### Finding the biaxial strain in the (0001) plane that gives Hf2TiS6 (P-3m1) a chosen volume per atom

For Hf2TiS6 (P-3m1), I searched for the biaxial strain in the (0001) plane that gives a volume per atom of 20.959 Å³ within 0.040 Å³, using calculations with PBE+D3(BJ) in VASP 6.6.1. I could only run the calculations at -0.8, 0, +0.8 and +1.6 %.

My first run, at 0 %, gave 20.409 Å³. The value so far was too low. Since stretching a crystal usually gives it more volume, I moved to +1.6 %, which gave 20.936 Å³. That is close enough to the target of 20.959 Å³, and the search ended after two runs.